The minimum optical phonon frequency of LaH2F (P6/mmm) was calculated with Quantum ESPRESSO 7.5 at the PBEsol level for several values of the strain along [11-20] under uniaxial stress, until a value of 51.86 cm⁻¹ was reached within 0.40 cm⁻¹. No runs are possible at settings other than -3, -2, -1 and 0 %.

The search was started at 0 %, where 54.21 cm⁻¹ was found. The first run sat at the edge of the available settings and exceeded the target. The search therefore moved inward to -2 %, where the result was 48.51 cm⁻¹.

A straight line through the last two runs reaches the target at about -0.8 %. The nearest available setting, -1 %, gave 51.61 cm⁻¹. Agreement within the tolerance was thereby reached after three runs, and the search was ended.